Goal: find which of 10 crystals that contain phosphorus has an effective electron mass of 0.331 mₑ, within 0.020 mₑ. We calculate the effective electron mass one candidate at a time with optB88-vdW in VASP 6.6.1. We take structures that were relaxed beforehand with r2SCAN, not with the method of these calculations. Below, the table gives each candidate with its band gap from earlier calculations.

```
candidate     structure  band gap (eV)
AlPO4               I-4            5.7
Ga2InP3            P3m1            0.8
Al2CuPSe2         I-4m2            1.1
Na2CuPS4            I-4            2.1
Li2CuPS4            I-4            2.1
Al2PN                Cm            0.7
CuAg2PS4            I-4            1.1
Al7GaP8              Pm            1.8
Al2Ga2As3P        P-4m2            1.2
Al4Cu2AsPSe4       C222            0.9
```

Earlier results for crystals that contain phosphorus show that those with a larger band gap mostly have a larger effective electron mass. This guides the choice of candidates. We begin the search at AlPO4, which yields 0.565 mₑ. Since the value is too high, we try Na2CuPS4, which has a smaller band gap (2.1 eV). Result: 0.321 mₑ. This is the crystal we want, and the search ends.